### Finding a crystal with a chosen band gap among crystals of space group Cm that contain sulfur

Among 12 crystals of space group Cm that contain sulfur, I looked for one with a band gap of 0.434 eV, within 0.070 eV. I calculated the band gap with r2SCAN+D4 in VASP 6.6.1, one candidate at a time. Before these calculations, the crystal structures were relaxed with r2SCAN. The mean atomic mass of each candidate was already known. I list it below.

```
candidate,mean atomic mass (u)
Cd3HgS4,83.26
Hg2SeS,128.05
Zn2Cd9HgS12,71.99
MgCd2HgTe2S2,96.13
ZnCd9Hg2S12,77.62
Zn2SeS,60.45
ZnCd2Hg3Te3S3,114.25
MgCu2SiSe3S,56.06
ZnCd3S4,66.36
Zn2CdHg3Te3S3,110.33
Zn3CdTeSeS2,72.41
MgAu2SiSe3S,89.41
```

For crystals of space group Cm that contain sulfur, the earlier data suggest a pattern: the mean atomic mass and the band gap mostly move in opposite directions. So when I needed a smaller band gap, I looked at candidates with a higher mean atomic mass. I calculated Cd3HgS4 first. The result was 1.058 eV. Too high. I picked MgCd2HgTe2S2 next, with a higher mean atomic mass of 96.13 u, and obtained 0.479 eV. The value is close enough to 0.434 eV, so this crystal is the one I wanted, found after two runs.